The aim is to find, among 8 films with (110) faces, a crystal with a density of states near the Fermi level of 1.42 states/eV per atom, allowing 0.04 states/eV per atom. Calculations with PBE in CP2K 2026.2 are done for one candidate after another.

As a starting point, the following table gives the mean nearest-neighbour distance of each candidate, taken from earlier calculations.

| candidate | crystal structure | film | mean nearest-neighbour distance (Å) |
|---|---|---|---|
| NiPdSiGe(110) | Pmm2 | 4.6 Å | 2.452 |
| AlNi(110) | – | 8 Å, Al at the surface | 2.451 |
| Pd(110) | fcc | 7.0 Å | 2.724 |
| Zr4CuAuPt2(110) | – | 9 Å, Au at the surface | 2.816 |
| W(110) | bcc | 6.8 Å | 2.693 |
| HfTiN2(110) | P4/mmm | 6.5 Å | 2.138 |
| Ta(110) | bcc | 9.3 Å | 2.780 |
| W2Si2GeC(110) | – | 9 Å, C at the surface | 2.200 |

Earlier results give a useful pointer here: among films with (110) faces, those with a larger mean nearest-neighbour distance tend, in most cases, to have a higher density of states near the Fermi level as well. Starting with Pd(110), we obtain a density of states near the Fermi level of 2.37 states/eV per atom. Being above the target, this result leads us to AlNi(110), which has a smaller mean nearest-neighbour distance of 2.451 Å. The calculation returns 0.55 states/eV per atom. Since the value is too low, we move to a crystal with a larger mean nearest-neighbour distance, namely W(110) at 2.693 Å. Its result is 0.89 states/eV per atom. After three runs, the search closes without finding the crystal it was looking for. Judging from the results and the guiding rule, that crystal should have a mean nearest-neighbour distance somewhere between 2.693 Å and 2.724 Å, yet no remaining candidate lies in this interval. The nearest value obtained was 0.89 states/eV per atom, for W(110).